How the mean nearest-neighbour distance of InAuSn3 (Cc) depends on biaxial strain in the (100) plane: status of the search

The question for InAuSn3 (Cc) is at which biaxial strain in the (100) plane its mean nearest-neighbour distance reaches 2.955 Å, within 0.001 Å. I am answering it with revPBE calculations in SIESTA. I can only run calculations at the following settings: -0.5, 0, +0.5 and +1 %.

I started at +1 %, which gives 2.960 Å. The value so far was too high. Since stretching a crystal usually moves its atoms apart, I moved to 0 %, on the side this points to, and obtained 2.950 Å. Fitting a line to the last two runs puts the target at about +0.50 %, so I went to +0.5 % as the nearest setting. It gives 2.955 Å. This meets the target within the tolerance, so I concluded the search after three runs.